# Screening crystals that contain beryllium for a target cohesive energy

The question here is which of 11 crystals that contain beryllium has a cohesive energy of 4.716 eV/atom, to within 0.100 eV/atom. I calculated the cohesive energy of the candidates one after another with AFQMC, using the unnamed plane-wave code. For the geometries, I used structures relaxed beforehand with a different method, r2SCAN.

For all candidates the mean atomic mass is available beforehand. I list it in the following table.

```
candidate,structure,mean atomic mass (u)
BeAl2SiAs4,I-42m,48.84
ZnBeTe2,R3m,82.40
ZnBeSe2,R3m,58.08
BeAl2SiN4,I-42m,18.39
Be2GaCuS4,I-42m,34.94
Be4S3O,P-43m,18.53
BeO,wurtzite,12.51
BeAl2SiP4,I-42m,26.87
BeCdTeSe,Pmm2,82.00
Be2AlCuS4,I-42m,29.60
Be4Se3O,P-43m,36.12
```

The choice of candidates was guided by earlier results for crystals that contain beryllium, in which a higher mean atomic mass was mostly accompanied by a lower cohesive energy.

1. The search opened with ZnBeTe2, which yielded 2.954 eV/atom.
2. With the result too low, I selected Be4Se3O, which has a lower mean atomic mass of 36.12 u. It yielded 4.324 eV/atom.
3. A straight line through the last two results puts the target at a mean atomic mass of about 22.88 u. Of the remaining candidates, BeAl2SiP4 comes closest, at 26.87 u, and it gave 4.267 eV/atom.
4. For BeAl2SiP4 the value moved away from the target rather than toward it. The mean atomic mass therefore does not account for everything, but I kept using it as a guide. With the result too low, I selected BeAl2SiN4, which has a lower mean atomic mass of 18.39 u. It yielded 5.815 eV/atom.
5. With the result too high, I selected Be4S3O, which has a higher mean atomic mass of 18.53 u. It yielded 4.773 eV/atom.

This agrees with 4.716 eV/atom within the tolerance, so no further candidates needed to be examined.